## Crystals with the fluorite structure that contain hydrogen screened by minimum optical phonon frequency

Task: among 8 crystals with the fluorite structure that contain hydrogen, find one whose minimum optical phonon frequency is 984 cm⁻¹, within 20 cm⁻¹. The minimum optical phonon frequency comes from PET-OMat-S calculations in UPET 0.3.1, done one at a time.

Earlier calculations give the mean nearest-neighbour distance for each candidate, as listed below.

| candidate | mean nearest-neighbour distance (Å) |
|---|---|
| LuH2 | 2.17 |
| LaH2 | 2.45 |
| HfH2 | 2.04 |
| SrH2 | 2.54 |
| TiH2 | 1.92 |
| BaH2 | 2.75 |
| ZrH2 | 2.08 |
| NbH2 | 1.98 |

The search relies on a trend seen in earlier results for crystals with the fluorite structure that contain hydrogen. Those with a larger mean nearest-neighbour distance mostly have a lower minimum optical phonon frequency.

First comes TiH2, with a minimum optical phonon frequency of 1082 cm⁻¹.

The result is above the target. A crystal with a larger mean nearest-neighbour distance is next, HfH2 at 2.04 Å, and it gives 1002 cm⁻¹.

This crystal meets the target, which ends the search after two runs.